Among 12 films that contain iridium, the one sought has a surface energy of 1.6 J/m², allowing 0.1 J/m². Its surface energy is obtained candidate by candidate with PBEsol in GPAW. From earlier calculations, the mean nearest-neighbour distance of every candidate is already known:

| candidate | crystal structure | film | mean nearest-neighbour distance (Å) |
|---|---|---|---|
| NiIrGe2(010) | P2_1/m | 7.2 Å | 2.36 |
| IrRuSi4(11-20) | R-3m | 3.8 Å | 2.35 |
| NbIrSi(100) | Pnma | 6.4 Å | 2.45 |
| Ir2RuSi6(100) | I4/mmm | 5.9 Å | 2.40 |
| PtIr(010) | Pmmn | 7.7 Å | 2.65 |
| TiIrSi2(010) | P2_1/m | 4.0 Å | 2.49 |
| LiBeCuIr(110) | F-43m | 3.9 Å | 2.37 |
| IrW(001) | Pmma | 9.6 Å | 2.68 |
| CoIrGe2(001) | P2_1 | 4.8 Å | 2.37 |
| CsRb3CuIrC4(11-20) | P3m1 | 10.9 Å | 2.08 |
| IrMo(11-20) | WC type | 5.5 Å | 2.59 |
| LiGa2Ir(110) | Heusler | 8.5 Å | 2.56 |

The choice is guided by earlier results for films that contain iridium: those with a larger mean nearest-neighbour distance mostly have a higher surface energy. The first candidate is CsRb3CuIrC4(11-20), with a surface energy of 0.3 J/m². The value is below the target. A candidate with a larger mean nearest-neighbour distance, IrRuSi4(11-20) at 2.35 Å, gives 1.5 J/m². This is the crystal the search was looking for, found after two runs.